Target: a strain normal to the plane of -1.86 % for TiPdSi2 (Pmc2_1), with a tolerance of 0.20 %. We vary the biaxial strain in the (010) plane and calculate each case with PBE in VASP. The settings we can actually compute are -2, -1, +1 and +2 %, and no others.

Starting from -2 %, we obtain 2.93 %. We are too high at the moment. We know that a crystal that is stretched in a plane usually gets thinner across it. That points to -1 %, which gives 1.42 %. Drawing a line through the last two points puts the target near +1.2 %. We take +1 %, the closest option, and get -1.32 %. Right direction, too short a step. At +2 %, further on, we get -2.57 %. So the search ends without a match. +1 % and +2 % are adjacent settings that bracket -1.86 %, but neither is close enough. Of the two, +1 % is closer, giving -1.32 %. A linear estimate puts the crossing at about +1.4 %.